Which of 12 crystals of space group Pm has a band gap of 1.64 eV, within 0.08 eV? Band gap is calculated for one candidate at a time with WC in SIESTA. Before the property calculations, each structure was relaxed with PBE. The candidates and their known mean atomic mass:

| candidate | mean atomic mass (u) |
|---|---|
| Al2BAsN4 | 24.47 |
| ZrSi2N4 | 29.06 |
| MnFe3B4 | 33.21 |
| In4SeS3 | 79.30 |
| SiGe5N8 | 35.95 |
| TaNbV2O10 | 38.27 |
| Ni2Pt2Si3Ge | 83.05 |
| In4TeS3 | 85.38 |
| TaNbAsP | 94.94 |
| MgZn7O8 | 38.12 |
| Al2GaInN4 | 36.82 |
| NiCu3Ag2Sn2 | 87.81 |

In earlier results for crystals of space group Pm, mean atomic mass and band gap mostly move in opposite directions: a higher mean atomic mass means a smaller band gap. This informs which candidate is tried. The first candidate is SiGe5N8. Its band gap is 2.24 eV. The value is too high. TaNbV2O10, whose mean atomic mass is higher at 38.27 u, is calculated next and gives 1.44 eV. Below target. A candidate with a lower mean atomic mass is taken: Al2GaInN4, mean atomic mass = 36.82 u, giving 1.62 eV. This crystal is the one that was looked for.